## Adjusting biaxial strain in the (001) plane to reach a set in-plane stress in Ba2TaBiO6 (C2/m)

For Ba2TaBiO6 (C2/m), the biaxial strain in the (001) plane was sought at which the in-plane stress equalled 0.8 GPa to within 0.2 GPa. The runs used PET-OMAD-S in UPET 0.3.1. Runs were possible only at the following settings: -1, -0.5, +0.5 and +1 %.

At -1 %, the first run gave -1.8 GPa. The current value was too low, and more stretching needs more tensile stress. Accordingly, -0.5 % was chosen as the next setting. Its run gave -0.9 GPa. From the last two runs, a linear estimate placed the target near +0.44 %. The nearest available setting, +0.5 %, gave 0.9 GPa. This met the tolerance, and no further runs were needed. In total, three runs were made.